This search goes through 15 crystals of three elements looking for an effective electron mass of 0.437 mₑ, within 0.030 mₑ. We run PBEsol in VASP 6.6.1 on one candidate at a time.

Earlier calculations already give the minimum direct gap of each candidate, listed below.

| candidate | structure | minimum direct gap (eV) |
|---|---|---|
| Mg3Zn4O7 | Imm2 | 1.55 |
| LiAgH2 | R-3m | 0.74 |
| Al2SbAs | F-43m | 0.45 |
| Na2GeO2 | C2/c | 1.81 |
| Hf3SnO8 | P-4m2 | 2.63 |
| CaZnO2 | P-6m2 | 1.17 |
| Ge2SnO6 | C2/c | 2.33 |
| Ca2OsH6 | Fm-3m | 2.63 |
| NaLi2As | Heusler | 1.61 |
| HfPbN2 | P4/nmm | 0.61 |
| AgNbO3 | R-3 | 2.25 |
| CaBe2As2 | P-3m1 | 1.32 |
| SiCO4 | P2_1 | 6.27 |
| Si2SnC3 | I-4m2 | 1.63 |
| Zn2GeO3 | P3m1 | 0.85 |

Among crystals of three elements, a larger minimum direct gap has mostly gone with a larger effective electron mass in earlier results, so that is our guide here.

Our first calculation, for LiAgH2, gives 0.137 mₑ.

Since we fell short, the next candidate is Si2SnC3, whose minimum direct gap is larger at 1.63 eV. It comes out at 0.295 mₑ.

A straight line through the last two results puts the target at a minimum direct gap of about 2.43 eV. Of the candidates left, Ge2SnO6 comes closest, with 2.33 eV, and it gives 0.325 mₑ.

Too low. Going to a larger minimum direct gap, we tried Hf3SnO8 (2.63 eV) and got 0.438 mₑ.

This crystal meets the target of 0.437 mₑ, which completes the search.